Finding a crystal with a chosen formation energy among crystals that contain oxygen

Among 11 crystals that contain oxygen, I want one whose formation energy is -2.1080 eV/atom, within 0.0700 eV/atom. I run rVV10 in VASP 6.6.1, one candidate after another.

Known volumes per atom of the candidates, from earlier calculations:

| candidate | volume per atom (Å³) |
|---|---|
| CuSnO2 (P4mm) | 15.8 |
| CdPbO2 (P4mm) | 18.6 |
| Au2C2SN2O (Pm) | 18.1 |
| SnO (P4/nmm) | 18.7 |
| CdSnO2 (P4/nmm) | 17.1 |
| Ca2TiSnO6 (P4mm) | 13.7 |
| MnCrAl2Cl4O4 (Fmm2) | 15.7 |
| WMoO6 (Pm) | 12.8 |
| HfO2 (Pca2_1) | 11.4 |
| GeSnO2 (Cmc2_1) | 17.0 |
| GeSn3O4 (Cm) | 17.8 |

Previous results for crystals that contain oxygen link volume per atom and formation energy. Those with a larger volume per atom mostly have a higher formation energy, and I choose on that basis.

I start with Ca2TiSnO6. Its formation energy comes out at -2.8074 eV/atom. That is below the target. Next is MnCrAl2Cl4O4, with a larger volume per atom of 15.7 Å³. Result: -2.0913 eV/atom. This crystal meets the target. Done after two runs.